Picking a crystal by effective hole mass among crystals that contain aluminium

Among 9 crystals that contain aluminium, I looked for one with an effective hole mass of 0.62 mₑ, give or take 0.02 mₑ. Each candidate was calculated separately with SCAN in VASP. For each candidate, the minimum direct gap is already available from earlier calculations:

```
candidate   structure  minimum direct gap (eV)
Sc3Al2GaN6         Cm                     3.17
CaTiAl2O6      P4/mmm                     1.00
AlInP2           P3m1                     2.03
AlIn5N6          P31m                     0.58
AlGaInAs3        P3m1                     0.40
YAlN2            R-3m                     2.51
SrTiAl2O6       I-42m                     1.93
AlAuAsI           R3m                     1.36
Al4InP5           R3m                     2.47
```

The earlier results for crystals that contain aluminium point to a trend: a larger minimum direct gap mostly goes along with a larger effective hole mass. That's what guides the choice here.

The first calculation is for AlInP2. It gives 0.33 mₑ. That's too low, so next is a crystal with a larger minimum direct gap: Sc3Al2GaN6, at 3.17 eV. It gives 0.62 mₑ. Sc3Al2GaN6 meets the target with 0.62 mₑ, against 0.62 mₑ, after two runs.